We determine the biaxial strain in the (001) plane at which W5Mo2 (Fmmm) has a strain normal to the plane of −2.38 %. The tolerance is 0.30 %. Calculations use PET-OMat-S as implemented in UPET. Calculations are available only at -3, -1.5, +1.5 and +3 %.

We begin with −1.5 %, which gives 1.27 %. The current result is too high. It is known that a crystal that is stretched in a plane usually gets thinner across it. This points to +1.5 %, which yields −1.26 %. A linear estimate places the target near +2.8 %. The closest available setting is +3 %. The run gives −2.48 %. This is within the tolerance, so no further run is needed.